**Setting the mean nearest-neighbour distance of PbS (rock salt) by varying the biaxial strain in the (111) plane**

At which biaxial strain in the (111) plane does the mean nearest-neighbour distance of PbS (rock salt) reach 2.9585 Å, within 0.0020 Å? Calculations with r2SCAN0 in VASP answer this. Runs can only be done at -2, -1, 0, +1 and +2 %. Nothing in between is available.

The first run, at 0 %, gives 2.9782 Å.

The value so far is too high. Since stretching a crystal usually moves its atoms apart, the next run moves to −1 %, which gives 2.9687 Å.

A straight line through the last two runs reaches the target at about −2.1 %. The nearest available setting is −2 %, which gives 2.9575 Å.

That is close enough to the target of 2.9585 Å, so the search stops here after three runs.